At which pressure does the density of Au5HCl4 (I4/mmm) reach 8.858 g/cm³, within 0.060 g/cm³? Calculations with r2SCAN+D3(BJ) in the unnamed code answer this. Runs are possible at 0, 1.5, 3 and 4.5 GPa and at no other setting.

A first run is made at 0 GPa, and it gives 7.927 g/cm³.

The value so far is too low. Since pressure raises the density, the next setting to try is 3 GPa, which gives 8.873 g/cm³. Since this value lies within the tolerance, no further run is needed.